This section seeks the biaxial strain in the (0001) plane that brings the volume per atom of BaSr2Ti3O9 (P-3m1) to 12.28 Å³ within 0.02 Å³, using a series of PBEsol calculations in ABINIT. The set of settings at which calculations were possible is limited to 0, +0.75, +1.5 and +2.25 %.

The starting point is 0 %, for which the calculation returns 12.02 Å³.

The search has so far produced a value that is too low. As stretching a crystal usually gives it more volume, the next run is made at +1.5 %, which returns 12.28 Å³. The target is thus reached within the tolerance, and the search ends here.